# Selection by maximum zone-centre phonon frequency without LO shift among crystals of the CsCl type

The maximum zone-centre phonon frequency without LO shift of 12 crystals of the CsCl type is calculated one candidate at a time, with PBEsol in VASP 6.6.1, until one comes within 6 cm⁻¹ of 233 cm⁻¹.

Known values of the mean atomic mass for all candidates are given in the table.

| candidate | mean atomic mass (u) |
|---|---|
| YIn | 101.9 |
| BaHg | 169.0 |
| InSn | 116.8 |
| SrHg | 144.1 |
| MnPt | 125.0 |
| FeCo | 57.4 |
| TiCo | 53.4 |
| HfZn | 121.9 |
| ZnPd | 85.9 |
| ErMg | 95.8 |
| ScCd | 78.7 |
| TiAu | 122.4 |

For crystals of the CsCl type, a higher mean atomic mass has in earlier results usually been accompanied by a lower maximum zone-centre phonon frequency without LO shift. The next candidate was selected accordingly.

1. The first candidate is HfZn, with a calculated maximum zone-centre phonon frequency without LO shift of 168 cm⁻¹.
2. To raise the result, a candidate with a lower mean atomic mass is selected: ZnPd (85.9 u), giving 200 cm⁻¹.
3. The result lies below the target, so ScCd, whose mean atomic mass is lower at 78.7 u, is calculated next. It yields 178 cm⁻¹.
4. For ScCd, the value departs from the target against the expected trend. This shows that other factors besides the mean atomic mass play a part. The search continues. Since the result is too low, TiCo is chosen next for its lower mean atomic mass of 53.4 u. Its calculated value is 237 cm⁻¹.

As the result lies within the tolerance, the search ended with this crystal.